I wanted to find out which of 10 crystals of space group Pa-3 had a formation energy of −0.5079 eV/atom, within 0.0600 eV/atom. The candidates were calculated one at a time with PBE in CP2K 2026.2.

Before the search, the mean nearest-neighbour distance of each candidate was collected from earlier calculations:

```
candidate  mean nearest-neighbour distance (Å)
PtBi2                                   2.8379
PtP2                                    2.2712
PtSb2                                   2.7318
SrTe2                                   2.9942
PtAs2                                   2.4832
IrO2                                    2.0096
CoSb2                                   2.6056
TiO2                                    1.9997
MgO2                                    1.7164
PdS2                                    2.2229
```

Among crystals of space group Pa-3, a larger mean nearest-neighbour distance had mostly come with a higher formation energy in earlier results, so this trend was followed when picking candidates.

First, PtBi2 was calculated, giving a formation energy of −0.2118 eV/atom. Since the result was above the target, I moved to a smaller mean nearest-neighbour distance and took PtSb2 (2.7318 Å). This gave −0.4061 eV/atom. The last two results, joined by a straight line, pointed to a mean nearest-neighbour distance of about 2.6762 Å. The next candidate was therefore CoSb2, with 2.6056 Å, and it gave 0.0938 eV/atom. Against the rule of thumb, CoSb2 took the result further from the target. The mean nearest-neighbour distance was clearly not the only thing that counted, and the search went on. To bring the value down, a candidate with a smaller mean nearest-neighbour distance was needed. The choice was PtP2, at 2.2712 Å, and its result was −0.7358 eV/atom. From a straight line through the last two results, the target corresponded to a mean nearest-neighbour distance of about 2.3631 Å. Among the candidates left, PtAs2 was nearest at 2.4832 Å. Its result was −0.4901 eV/atom. This identified the crystal that had been sought, so no more candidates were checked.